Out of 10 crystals that contain gallium, we look for one with a band gap of 2.458 eV, within 0.090 eV, and compute the band gap one candidate at a time with PBEsol in Quantum ESPRESSO 7.5. We start with what we have, the mean atomic mass of every candidate:

```
candidate	structure	mean atomic mass (u)
AlGa7As6P2	R3	64
Al3Ga2AsP4	Imm2	42
AlGa2In2As5	R3m	77
AlGa5N6	R3	38
YGaInN3	C2/m	53
Al5Ga2InAs6N2	Pm	54
YSc2AlGa4N8	I-4m2	37
AlGa4BN6	Cm	33
CaGa5	P-6m2	65
AlGaAu6Cl12	R-3m	85
```

If we look at earlier results for crystals that contain gallium, a higher mean atomic mass mostly comes with a smaller band gap. We choose the next candidate with that in mind. First up is YGaInN3. It comes out at 0.637 eV. That is too low, so we pick a crystal with a lower mean atomic mass: AlGa4BN6, at 33 u, which gives 2.492 eV. So this is the crystal we are looking for, and we stop after two runs.